### Biaxial strain in the (001) plane needed for a given strain normal to the plane in Fe8Co5Pd3 (Cmm2)

The question here is at which biaxial strain in the (001) plane the strain normal to the plane of Fe8Co5Pd3 (Cmm2) reaches 1.31 %, within 0.30 %. It is answered with PBE calculations in VASP. Calculations for this entry are available only at -3, -1.5, +1.5 and +3 %.

A first calculation at -3 % returns 3.26 %. Given that a crystal that is stretched in a plane usually gets thinner across it, a result that is too high calls for a move toward -1.5 %. The run there gives 1.52 %. This result lies within the tolerance, and the search ends.